This section searches 14 films that contain aluminium for a crystal with a work function of 4.36 eV, allowing a deviation of 0.04 eV. Calculations with PBEsol in GPAW 26.7.0 are carried out for one candidate after another.

From earlier calculations, the mean nearest-neighbour distance is known for every candidate. The values are shown below.

| candidate | crystal structure | film | mean nearest-neighbour distance (Å) |
|---|---|---|---|
| AlB2(10-11) | P6/mmm | 10.2 Å | 1.8975 |
| AlIn2Cu3SeO5(100) | – | 14 Å, Se at the surface | 1.9423 |
| Sc2Al(10-10) | P6_3/mmc | 8.4 Å | 2.8332 |
| Al6Cu(100) | C2/m | 16.8 Å | 2.6914 |
| AlNiCu(11-20) | P3m1 | 4.0 Å | 2.4047 |
| TiAl2Cu(110) | P4/mmm | 6.0 Å | 2.5950 |
| Al2Ga(100) | C2/m | 21.1 Å | 2.8283 |
| AlPt(001) | P2_13 | 4.9 Å | 2.5095 |
| AlIn4(001) | – | 13 Å, Al at the surface | 2.9150 |
| AlCu(110) | – | 14 Å, Al at the surface | 2.5593 |
| AlB2AsP2(010) | Imm2 | 3.4 Å | 1.9897 |
| CaAlSi(11-20) | P-6m2 | 8.4 Å | 2.6687 |
| YAlSi(110) | Cmcm | 3.7 Å | 2.6553 |
| ZrAlCu(001) | – | 11 Å, Al at the surface | 2.6703 |

Earlier results for films that contain aluminium indicate that the mean nearest-neighbour distance and the work function mostly move in opposite directions. Candidates with a larger mean nearest-neighbour distance are therefore expected to have a smaller work function.

1. For the first candidate, AlB2AsP2(010), the calculated work function is 4.10 eV.
2. The value falls short of the target. The next choice is AlB2(10-11), which has a smaller mean nearest-neighbour distance of 1.8975 Å, and the calculation gives 4.36 eV.

This is close enough to the target of 4.36 eV, and the search among the crystals ends here.